Which of 11 films that contain hydrogen has an ionisation energy of 4.287 eV, within 0.100 eV? To find out, the ionisation energy is calculated with PBEsol in GPAW 26.7.0 for one candidate at a time. As a starting point, the band gap of each candidate is taken from earlier calculations and shown in the table.

| candidate | crystal structure | film | band gap (eV) |
|---|---|---|---|
| KH(110) | rock salt | 4.0 Å | 2.55 |
| BaHCl(100) | P4/nmm | 10.9 Å | 3.30 |
| NaBH4(001) | P4_2/nmc | 5.8 Å | 5.83 |
| SrH2(001) | Pnma | 10.8 Å | 2.82 |
| Mg3H2Cl4(100) | I4/mmm | 14.6 Å | 3.95 |
| Sr2MgH6(10-10) | P-3m1 | 18.7 Å | 1.66 |
| K2PtH4(100) | I4/mmm | 8.5 Å | 2.65 |
| K2MgH2F2(001) | I4/mmm | 19.9 Å | 3.58 |
| Ba2PtH6(110) | Cmce | 8.2 Å | 1.96 |
| Sr2PH(11-20) | P3m1 | 6.6 Å | 1.04 |
| RbH(110) | rock salt | 10.5 Å | 2.12 |

Within films that contain hydrogen, earlier results show the ionisation energy mostly rising as the band gap does, so that a larger band gap points to a higher ionisation energy. This guides the selection. We begin with RbH(110), which gives 3.139 eV. Below the target as it is, this result calls for a crystal with a larger band gap. The choice falls on BaHCl(100), with 3.30 eV, which gives 4.571 eV. According to a straight line through the two most recent results, the target corresponds to a band gap of about 3.07 eV. Of the crystals not yet calculated, SrH2(001), with 2.82 eV, lies nearest, and it gives 4.215 eV. Here the target of 4.287 eV is met, and the crystal in question has been found after three runs.